Calculations with PBE in CP2K 2026.2 are used to find which of 16 crystals of three elements has an effective electron mass of 0.136 mₑ to within 0.020 mₑ, treating one candidate at a time. The geometries were not optimized with the present method. They had been relaxed with PBEsol in advance.

The band gap of each candidate is known from earlier calculations and is listed below.

| candidate | structure | band gap (eV) |
|---|---|---|
| Cd4SiS6 | Cc | 1.531 |
| Li8SnO6 | R-3 | 4.037 |
| YHO2 | Pnma | 5.056 |
| Ge3Sn3N8 | P-6 | 0.901 |
| ZnCd3S4 | Pm | 1.242 |
| Ga5As2P3 | Imm2 | 1.146 |
| Na3ClF2 | C2/c | 5.046 |
| ScGaN2 | R3m | 2.174 |
| MnAl2Te4 | Fmm2 | 0.521 |
| GeSiC2 | P3m1 | 2.181 |
| YGaO3 | C2/m | 2.945 |
| ZrSO | I-4m2 | 0.312 |
| InHO2 | Pmn2_1 | 2.031 |
| HfSn5N8 | F-43m | 0.960 |
| Sc3AlO6 | R3 | 4.418 |
| MgSc2Se4 | spinel | 0.975 |

The choice of the next candidate is guided by earlier results for crystals of three elements, in which a larger band gap is mostly accompanied by a larger effective electron mass.

Beginning with YGaO3, the calculation yields an effective electron mass of 0.394 mₑ.

As the value is too high, a candidate with a smaller band gap is selected, namely GeSiC2, with 2.181 eV. Its result is 0.334 mₑ.

The result lies above the target. Moving to a smaller band gap, the next candidate is Cd4SiS6 (1.531 eV), which gives 0.191 mₑ.

On a linear estimate from the last two results, the target corresponds to a band gap of about 1.281 eV. The nearest remaining candidate is ZnCd3S4, with 1.242 eV. It gives 0.136 mₑ.

This crystal is therefore the one sought, and the search ends here.